Choice of pressure for a required effective hole mass in LiNb2HO6 (R3)

Task: find the pressure at which the effective hole mass of LiNb2HO6 (R3) reaches 1.67 mₑ, within 0.01 mₑ. Calculations use TPSS in VASP 6.6.1. Structures were not relaxed in these runs. They had been relaxed earlier with PBEsol. Results can be obtained only for 0, 1.5, 3 and 6 GPa.

The first run is at 0 GPa. It gives 1.72 mₑ. Run one was made at an extreme setting and came out too high. That leaves settings on one side only. 1.5 GPa is next, with a result of 1.69 mₑ. The last two points, joined by a straight line, hit the target near 2.5 GPa. Next run: 3 GPa. Result: 1.67 mₑ. The result is close enough to 1.67 mₑ. The search ends here, after three runs.